Finding the biaxial strain in the (110) plane that gives AlBP2 (P-4m2) a wanted Poisson's ratio

The task: find the biaxial strain in the (110) plane at which AlBP2 (P-4m2) has a Poisson's ratio of 0.2434, to within 0.0010. Each run is a PBEsol calculation in Quantum ESPRESSO. Only the settings -2.25, -1.5, -0.75 and 0 % are available for runs.

The first run, at 0 %, gives 0.2333. The first result, taken at an end of the range, was too low. That leaves settings on one side only, so we go on with -0.75 %, which yields 0.2400. The result moved toward the target but did not reach it. Going further, to -2.25 %, gives 0.2545. Between -2.25 % and -0.75 % the result crosses the target. At -1.5 %, inside that range, it is 0.2470. The target of 0.2434 lies between the results for -1.5 % and -0.75 %, yet both miss the tolerance. We therefore report -0.75 %, the closer one, with 0.2400. Drawing a line between the two results, we would reach the target near -1.11 %.